Which of 12 crystals that contain aluminium has a minimum direct gap of 9.3 eV, within 0.2 eV? The minimum direct gap is calculated with GLLB-SC in GPAW, one candidate at a time. The geometries come from an earlier relaxation with r2SCAN.

We already know the mean atomic mass of every candidate. The values are listed here.

```
candidate   structure  mean atomic mass (u)
AlAs         P4_2/mnm                    51
AlGa3Sb4        P-43m                    90
Al2AsP         Pmn2_1                    40
YAlO3            Imma                    33
Al2SiO5          Cmcm                    20
AlIn3P4         P-43m                    62
Al2Se3         I4_1md                    58
HfAlGaMoO8         Cm                    42
Al4SbAs2P         I-4                    51
Al2InP3          P3m1                    44
Al2AsP           P3m1                    40
AlN          wurtzite                    20
```

Among crystals that contain aluminium, earlier results link a higher mean atomic mass to a smaller minimum direct gap in most cases. This guides the search.

1. First comes Al2InP3. Its result is 3.1 eV.
2. Too low. The next candidate should have a lower mean atomic mass. Al2SiO5, at 20 u, gives 9.3 eV.

The crystal matches the target within the tolerance. The search ends.